Which of 9 crystals that contain phosphorus has a minimum direct gap of 1.35 eV, within 0.04 eV? The minimum direct gap is calculated with optB88-vdW in SIESTA 5.4.2, one candidate at a time. Before these calculations, the structures had been relaxed with PBEsol. For every candidate the mean atomic mass is known in advance. It is given in the table below.

```
candidate   structure  mean atomic mass (u)
GaIn2P3          P3m1                    65
ZnP2O6             Cc                    25
Ga2InP3          Imm2                    58
GaBPN            P3m1                    31
Ga3As2P          P3m1                    65
Ga3AsP2          P3m1                    58
AlGa4As4P         R3m                    64
AlGaAsP            Pm                    51
Al3GaIn2P6      P-4m2                    47
```

For crystals that contain phosphorus, earlier results suggest that mean atomic mass and minimum direct gap move in opposite directions: a higher mean atomic mass usually means a smaller minimum direct gap. This is how the candidates are chosen.

The search begins with AlGa4As4P, whose minimum direct gap is 0.87 eV.

Since the value lies below the target, we take Ga2InP3, whose mean atomic mass is lower at 58 u. Its result is 1.37 eV.

The result is within the tolerance. This is the crystal we were searching for.